At which biaxial strain in the (010) plane does the mean nearest-neighbour distance of VReMo2S8 (Pmm2) reach 2.373 Å, within 0.001 Å? We answer this with calculations using PBE+D3(BJ) in VASP. For this question, the runs are limited to -2.4, -1.2, 0, +1.2 and +2.4 %. Other settings cannot be computed here.

The first run, at 0 %, gives 2.366 Å. The current result is too low. We can use what we know, namely that stretching a crystal usually moves its atoms apart, to pick +2.4 % as the next setting. It gives 2.380 Å. The linear estimate from the last two runs is about +1.2 %. The closest setting we can use is +1.2 %, which gives 2.373 Å. We have hit the target of 2.373 Å closely enough, so no more runs are needed. In total the search took three runs.